For Ni (fcc), the density should come to 9.726 g/cm³, within 0.020 g/cm³, and the task is to find the pressure that does this. Calculations are made with r2SCAN in VASP. The calculations can be set up at 0, 3, 6 and 12 GPa, and at no other settings.

At 6 GPa the result is 9.498 g/cm³. So far the result is too low. It is known that pressure raises the density. That points to 12 GPa as the next setting, and it gives 9.726 g/cm³. The target of 9.726 g/cm³ is now met within the tolerance, so the search ends after two runs.